**Strain along [010] under uniaxial stress required for a target volume per atom in ZrHfO4 (Pc)**

Calculations with AM05 in VASP were used to find the strain along [010] under uniaxial stress at which the volume per atom of ZrHfO4 (Pc) came to 10.98 Å³, to within 0.01 Å³. Runs were available for -2, -1, 0, +1 and +2 %, and only for these.

A first run was made at +2 %. It gave 11.17 Å³.

The value so far was too high. Because stretching a crystal usually gives it more volume, the next run used 0 %, which gave 11.07 Å³.

The straight line through the last two points crossed the target at about -1.8 %. At -2 %, the nearest setting, the result was 10.97 Å³.

Since this met the target within the tolerance, the search was complete after three runs.